# Mo2TeS3 (P-6m2): determination of the biaxial strain in the (0001) plane that yields a target strain normal to the plane

This section describes a search for the biaxial strain in the (0001) plane that brings the strain normal to the plane of Mo2TeS3 (P-6m2) to -0.4 %, with a tolerance of 0.1 %. All runs use LDA in CP2K 2026.2. The available settings are limited to -2, -1, +1 and +2 %, and no runs are possible at other values.

Starting at -2 %, the first result is 1.0 %. So far the result is too high. It is known that a crystal that is stretched in a plane usually gets thinner across it. The search is therefore moved to -1 %, and 0.5 % is obtained. A linear estimate places the target at about +0.8 %. Since +1 % is the nearest setting available, the next run is made there, with a result of -0.4 %. The search therefore ends, the target of -0.4 % having been reached within the tolerance after three runs.